Runs in VASP 6.6.1 with PBE are used to find the biaxial strain in the (010) plane at which the in-plane stress of CoNi2PtSi4 (Pm) comes to 1.719 GPa, to within 0.300 GPa. Calculations are limited to -2, -1, +1 and +2 %.

A first run is made at -1 %. It gives -1.611 GPa.

The value so far is too low. Since more stretching needs more tensile stress, the next setting is +1 %, on the side this points to. It gives 1.679 GPa.

The result is within the tolerance. The search is complete after two runs.